For InBAs2 (R3m), the aim is a lattice parameter c of 6.874 Å, within 0.020 Å, by adjusting the share of B replaced by Al. Each run is calculated with LDA in GPAW. Runs could be performed at 0, 33.3, 66.7 and 100 % and at no other settings.

Starting at 0 %, the result is 6.806 Å. The first run, at the extreme end of the available settings, gives a value below the target, so only the settings on one side remain. The next is 33.3 %, which gives 6.874 Å. This lies within the tolerance, and the search ends after two runs.